Crystals of four elements: search for a given minimum direct gap

We searched 16 crystals of four elements for one with a minimum direct gap of 4.82 eV (within 0.20 eV). Candidates were calculated one after another with PBE+D3(BJ) in SIESTA. We did not relax the structures again. They had been relaxed earlier with PBEsol. Each candidate's mean atomic mass was available before the search:

```
candidate    structure  mean atomic mass (u)
Al2GaIn2As5        R3m                  72.8
Ca2Mg2OF6         Pmmn                  23.5
RbSeCF3         P2_1/c                  38.9
Zn2CdSeS2         P3m1                  64.4
Sr2Li2TeC       Pmn2_1                  54.8
AlGa2AsP2        I-4m2                  50.5
KLaSn2O6        P4/mmm                  51.1
MgZnSi2O6           R3                  24.2
Ga2InB2P5        I-4m2                  43.1
Al4Sb2AsP          R3m                  57.2
AlIn2AsP2        I-4m2                  65.6
SrSe2C2N2         C2/c                  42.5
MgCu2SnS4          I-4                  49.8
SrGaSiH           P3m1                  46.6
Al2GaInO6           Pm                  33.5
K2TlAgF6         Fm-3m                  50.4
```

Earlier results had shown that, for crystals of four elements, the mean atomic mass and minimum direct gap mostly move in opposite directions, a higher mean atomic mass going with a smaller minimum direct gap. This informed the choice.

The search began with MgCu2SnS4. Its minimum direct gap was 0.52 eV. This was too low, so a crystal with a lower mean atomic mass came next: MgZnSi2O6, whose mean atomic mass is 24.2 u. It gave 4.86 eV. This was the crystal we were looking for, so the search ended after two runs.